**Identification of a crystal with a target maximum zone-centre phonon frequency without LO shift among crystals that contain phosphorus**

The question to be answered is which of 12 crystals that contain phosphorus has a maximum zone-centre phonon frequency without LO shift of 367.3 cm⁻¹, within 10.0 cm⁻¹. The maximum zone-centre phonon frequency without LO shift is calculated for one candidate at a time with RPBE in SIESTA. The mean nearest-neighbour distance of each candidate is known from earlier calculations and is listed in the table below.

```
candidate	structure	mean nearest-neighbour distance (Å)
Al2PN	P-4m2	2.089
GaIn2As2P	P3m1	2.572
RbPb2PBr2	P-6m2	3.253
AlP	zinc blende	2.401
In2SbP	P3m1	2.701
In3AsP2	Imm2	2.633
Ga3Sb2P	I-4m2	2.606
Al3As2P	Imm2	2.441
AlSbP2	P-4m2	2.500
Rb4CuPBr3	P-6m2	3.193
Al2PN	P3m1	2.051
B2PN	P-4m2	1.750
```

For crystals that contain phosphorus, earlier results indicate that the maximum zone-centre phonon frequency without LO shift is mostly lower where the mean nearest-neighbour distance is larger. This trend is used in choosing the next candidate. The first candidate is Al2PN (P-4m2), and its maximum zone-centre phonon frequency without LO shift is found to be 505.1 cm⁻¹. As the result is too high, AlP is taken next, its mean nearest-neighbour distance of 2.401 Å being larger. The calculation gives 430.8 cm⁻¹. Drawing a straight line through the two most recent results places the target near a mean nearest-neighbour distance of 2.668 Å. The candidate closest to this is In2SbP (2.701 Å), which yields 274.7 cm⁻¹. A straight line through the last two results puts the target at a mean nearest-neighbour distance of about 2.523 Å. Of the remaining candidates, AlSbP2 comes nearest (2.500 Å), and it gives 372.9 cm⁻¹. The target of 367.3 cm⁻¹ is met by AlSbP2, for which 372.9 cm⁻¹ is obtained. In all, four runs were needed.